Here is how I looked for the biaxial strain in the (0001) plane that brings the minimum direct gap of HfZnCdGeO6 (R3) to 3.88 eV, within 0.01 eV. All runs used HSE06 in VASP. Before these calculations, I relaxed the structures with PBE. For the setting itself, the options are limited to 0, +0.75, +1.5 and +2.25 %.

The run at 0 % came first, with 4.03 eV.

After the first result came back too high at an end of the range, the search could only go one way. +1.5 % was next in line and returned 3.87 eV. With that, the target of 3.88 eV is met within the tolerance, and the search is done.